## Candidates among crystals of space group Cm that contain oxygen for a set minimum direct gap

The search covers 11 crystals of space group Cm that contain oxygen. The goal is a minimum direct gap within 0.10 eV of 1.28 eV, computed with PBE in Quantum ESPRESSO for one candidate after another. The table lists the formation energy of each candidate, taken from earlier calculations.

```
candidate   formation energy (eV/atom)
KAgN2O4                          -0.55
MgZn2CdO4                        -1.59
LuGa2InO6                        -2.12
MgZrTa2O8                        -2.88
MgBe3O4                          -2.58
Ti3GeO8                          -2.66
Y2ScNbO7                         -3.32
GeSn5O6                          -1.22
Cd4B3SbO10                       -1.65
Hf3GeO8                          -2.91
MgSn5O6                          -1.43
```

Earlier results for crystals of space group Cm that contain oxygen show that those with a higher formation energy mostly have a smaller minimum direct gap. This guides the choice.

The search starts with Y2ScNbO7, which yields 4.28 eV.

To bring the value down, the next choice has a higher formation energy: MgSn5O6, with -1.43 eV/atom, giving 1.69 eV.

A straight line through the two latest results reaches the target at a formation energy near -1.13 eV/atom. GeSn5O6 has the closest formation energy of the remaining crystals, -1.22 eV/atom, and yields 1.23 eV.

This crystal is the one that was looked for, so the search ends after three runs.